**Locating the strain along [001] under uniaxial stress at which NiCuPd2Sn4 (C2/m) attains a prescribed volume per atom**

The question here is at which strain along [001] under uniaxial stress the volume per atom of NiCuPd2Sn4 (C2/m) reaches 18.97 Å³, within 0.01 Å³, and calculations with HSE06 in the unnamed code are used to answer it. The calculations, however, can be carried out only at the settings -2.4, -1.2, 0, +1.2 and +2.4 %, and the answer must therefore be sought among these values.

The first run, at 0 %, gives 18.93 Å³.

It is known that stretching a crystal usually gives it more volume. With the current value too low, this fixes the side on which the search must continue, and the run with +1.2 % returned 18.96 Å³. This lies within the tolerance, and the search ends here.